**Dependence of the volume per atom of Si4Ge5Sn (I-4) on strain along [001] under uniaxial stress, with a search for a set value**

At which strain along [001] under uniaxial stress the volume per atom of Si4Ge5Sn (I-4) reaches 23.20 Å³, within 0.02 Å³, is determined below by a series of PET-OMat-S calculations in UPET. The available runs are restricted to the settings -1.6, -0.8, 0, +0.8 and +1.6 %.

Starting at 0 %, the calculation returns 23.25 Å³. It is known that stretching a crystal usually gives it more volume. With the present value too high, the appropriate next setting is -0.8 %, and it gives 23.17 Å³. No setting meets the tolerance. The target of 23.20 Å³ lies between the results for the neighbouring settings -0.8 % and 0 %, but neither is close enough. The nearer of the two is -0.8 %, with 23.17 Å³. Linear interpolation between the two results reaches the target at about -0.50 %.